# Adjusting pressure to bring AlGa2P2N (Imm2) to a target minimum direct gap

I search for the pressure that gives AlGa2P2N (Imm2) a minimum direct gap of 1.275 eV (tolerance 0.010 eV), calculating with HSE06@PBE in GPAW. Structure relaxation was done earlier, with PBE. Runs are possible at 0, 5, 10 and 20 GPa only, so I have to work with those points.

Run 1, at 0 GPa, gives 1.094 eV. The first run already sat at an end of the available settings and gave a value that is too low. Only one direction is left to try. I took 5 GPa, which gives 1.198 eV. From a straight line through the last two runs the target should lie at about 8.7 GPa. At 10 GPa, the closest I can use, I get 1.276 eV. This is close enough to 1.275 eV, and the search ends.